At which biaxial strain in the (0001) plane does the mean nearest-neighbour distance of LiC6 (P6/mmm) come to 1.5822 Å, within 0.0040 Å? This question is addressed by PET-OMAD-S calculations performed with UPET 0.3.1. The search is restricted to the discrete settings -3, -1.5, 0, +1.5 and +3 %.

Starting at 0 %, we obtain 1.5630 Å. The present value is too low. Because stretching a crystal usually moves its atoms apart, the appropriate next setting is +1.5 %, and this yields 1.5808 Å. As this matches 1.5822 Å within the tolerance, the procedure is complete after two runs.